Screening films with (11-20) faces that contain sulfur for a target ionisation energy

Which of 16 films with (11-20) faces that contain sulfur has an ionisation energy of 5.581 eV, within 0.060 eV? Runs with PBEsol in Quantum ESPRESSO test one candidate at a time.

The mean nearest-neighbour distance of every candidate is known from earlier calculations:

| candidate | crystal structure | film | mean nearest-neighbour distance (Å) |
|---|---|---|---|
| CdPbS2(11-20) | R-3m | 4.0 Å | 2.5384 |
| Pb5SeS4(11-20) | R-3m | 4.2 Å | 2.7049 |
| CdPb3S4(11-20) | R-3m | 6.1 Å | 2.6165 |
| ZnBe3Se2S2(11-20) | R3m | 9.0 Å | 2.1334 |
| Hg3Te2S(11-20) | P3m1 | 4.5 Å | 2.6145 |
| SnPbSeS(11-20) | R3m | 8.4 Å | 2.6939 |
| Hg2SeS(11-20) | P3m1 | 8.5 Å | 2.5052 |
| GaInS3(11-20) | R3c | 9.5 Å | 2.3219 |
| Pb2SeS(11-20) | P3m1 | 10.1 Å | 2.7492 |
| CdHgTeS(11-20) | P3m1 | 6.6 Å | 2.5516 |
| Hg2TeS(11-20) | R3m | 6.6 Å | 2.5719 |
| Pb2TeS(11-20) | R-3m | 8.7 Å | 2.8161 |
| CaPbS2(11-20) | R-3m | 4.1 Å | 2.6550 |
| MgPbSeS(11-20) | R3m | 8.0 Å | 2.5465 |
| CdHgS2(11-20) | R3m | 8.3 Å | 2.4720 |
| CdZnS2(11-20) | R3m | 11.8 Å | 2.3417 |

Earlier results for films with (11-20) faces that contain sulfur show a trend. Those with a larger mean nearest-neighbour distance mostly have a lower ionisation energy. This guides the choice of candidates.

The search starts with CdPbS2(11-20). Result: 5.140 eV.

The last result is too low, so the search moves to a smaller mean nearest-neighbour distance. CdZnS2(11-20) (2.3417 Å) gives 5.988 eV.

A linear estimate places the target near a mean nearest-neighbour distance of 2.4361 Å. The next candidate is CdHgS2(11-20) (2.4720 Å), the closest of those remaining, with a result of 5.759 eV.

Above the target. Next candidate: Hg2SeS(11-20), with a larger mean nearest-neighbour distance of 2.5052 Å. Result: 5.555 eV.

It meets the target of 5.581 eV within the tolerance. The search stops after four runs.